**Searching crystals that contain gallium for a given transverse speed of sound**

The question addressed here is which of 11 crystals that contain gallium reaches a transverse speed of sound of 4.89 km/s, allowing a deviation of 0.06 km/s. Candidates were calculated singly with PBE in the unnamed code.

Values of the mean nearest-neighbour distance from earlier calculations are available for all candidates and are shown in the table.

| candidate | mean nearest-neighbour distance (Å) |
|---|---|
| ScAlGa2In2N6 (Cm) | 2.004 |
| GaInO3 (R32) | 2.054 |
| GaCuSeS (P-4) | 2.356 |
| Lu2Ga8Cu (P4/mmm) | 2.759 |
| AlGaSbAs (Pm) | 2.558 |
| Y2Al2GaInN6 (P1) | 1.999 |
| Al2Ga2SbAs2P (P2) | 2.471 |
| Ga4BiSb3 (I4mm) | 2.849 |
| GaAlN2 (P-4m2) | 1.923 |
| GaInSb2 (R3m) | 2.741 |
| AlGa2As2N (Pm) | 2.184 |

Within crystals that contain gallium, the mean nearest-neighbour distance and the transverse speed of sound have mostly moved in opposite directions in earlier results, those with a larger mean nearest-neighbour distance having a lower transverse speed of sound. The next candidate is chosen accordingly.

Starting with GaInO3, the result is 3.21 km/s.

To raise the result, a candidate with a smaller mean nearest-neighbour distance is needed. GaAlN2, at 1.923 Å, gives 4.88 km/s.

This is the crystal that was looked for, and the search concludes after two runs.